The aim of this part of the work was to locate the share of N replaced by As for which the volume per atom of BN (zinc blende) equals 13.775 Å³ within a tolerance of 0.400 Å³. The calculations were carried out with PBEsol in VASP 6.6.1. Since runs are possible only at 0, 25, 50, 75 and 100 %, the answer is restricted to these values.

The search started from 75 %, which gives a value of 11.418 Å³. As this falls short of the target and the direction of the dependence was not yet known, we made a second run at 50 % and obtained 9.452 Å³. Since the change went the wrong way, the following run was placed on the opposite side, at 100 %. It gives 13.633 Å³. The result is thus within the tolerance, and the search concluded after three runs in total.